Which biaxial strain in the (0001) plane brings Sc2AlInO6 (R3) to the set minimum direct gap

The question is at which biaxial strain in the (0001) plane the minimum direct gap of Sc2AlInO6 (R3) comes to 3.50 eV, within 0.02 eV. It is settled by LDA calculations run in GPAW 26.7.0. Relaxation was done separately, with PBE, ahead of these calculations. Calculations are available at -2, -1, 0, +1 and +2 % and at no other settings.

Starting at 0 %: 3.35 eV. Too low. With one point the direction is unknown, so the next run is at -2 %, giving 3.56 eV.

Drawing a straight line through the last two results puts the target near -1.4 %. Next run at -1 %, the nearest available, gives 3.47 eV. The target of 3.50 eV is bracketed by -2 % and -1 %, adjacent settings whose results both fall outside the tolerance. The nearer one is -1 % (3.47 eV). By straight-line interpolation the target would be reached at about -1.3 %.